The search asks which of 14 crystals of space group Fm-3m has an effective electron mass of 0.365 mₑ, within 0.010 mₑ. The effective electron mass is calculated with PBEsol in the unnamed plane-wave code, one candidate at a time.

Values of the minimum direct gap for all candidates, taken from earlier calculations, appear in the following table.

```
candidate  minimum direct gap (eV)
Ca2LaNbO6                    3.026
Cs2SiF6                      7.201
LaNbPb2O6                    1.568
K2NaAlF6                     7.032
SrCaSn2O6                    1.536
Sr2MgTeO6                    2.571
SrCaTi2O6                    1.870
Ba2ZrSnO6                    4.210
Ba2TiSnO6                    3.073
Mg2TaAlO6                    1.651
Ba2MgTeO6                    2.136
Cs2SnBr6                     1.272
SrCaZr2O6                    3.296
SrCaHf2O6                    3.681
```

For crystals of space group Fm-3m, earlier results show that the minimum direct gap and the effective electron mass mostly rise together, with a larger minimum direct gap usually meaning a larger effective electron mass. This pattern guided which candidates were tried. The first candidate is Ba2ZrSnO6, which gives 0.459 mₑ. Since the value lies above the target, the search moves to a smaller minimum direct gap and takes Sr2MgTeO6 (2.571 eV), which yields 0.371 mₑ. That result matches the target of 0.365 mₑ, so this crystal is the one that was sought.